The question here is which of 10 crystals that contain silicon has a volume per atom of 24.014 Å³, within 0.500 Å³. The volume per atom is calculated for one candidate at a time with PBE0 in the unnamed code. The table below gives the mean atomic mass of each candidate, which is available before the search begins.

```
candidate           mean atomic mass (u)
SiGe (wurtzite)                       50
SiO2 (P6_422)                         20
TiSi (zinc blende)                    38
SiO2 (I-42d)                          20
SiO2 (P3_221)                         20
SiC (rock salt)                       20
SiO2 (P4_2/nmc)                       20
SiO2 (P4_12_12)                       20
SiO2 (P3_121)                         20
SiS2 (I-42d)                          31
```

Among crystals that contain silicon, earlier results show that those with a higher mean atomic mass mostly have a larger volume per atom. This guides the choice of the next candidate. For SiO2 (P3_121), the first crystal calculated, the volume per atom is 12.625 Å³. This is too low, so the next candidate should have a higher mean atomic mass. The choice is TiSi, whose mean atomic mass is 38 u, and it gives 24.183 Å³. With this value the crystal meets the requirement, and no further candidates need to be calculated.